For WSe2 (single layer), the share of Se replaced by S is sought at which the mean nearest-neighbour distance equals 2.50 Å, within 0.01 Å. Calculations with PET-OMAD-S+D3(BJ), carried out in UPET 0.3.1, provide the answer. It should be understood that results can be obtained solely at 0, 16.7, 50, 83.3 and 100 %.

Starting at 16.7 %, one obtains 2.46 Å. This is too low. Since a single run does not show in which direction to proceed, a second run is made at 50 %. It gives 2.43 Å. The last step went in the wrong direction, so the next run is made on the other side, at 0 %. It gives 2.52 Å. For the neighbouring settings 0 % and 16.7 %, the results lie on either side of the target of 2.50 Å. Neither is close enough to it. A linear estimate puts the target at about 6 %, and the closest of the available settings is 0 %, which gives 2.52 Å.

The following table gives all runs in the order in which they were made.

```
share replaced (%)  mean nearest-neighbour distance (Å)
16.7                                               2.46
50                                                 2.43
0                                                  2.52
```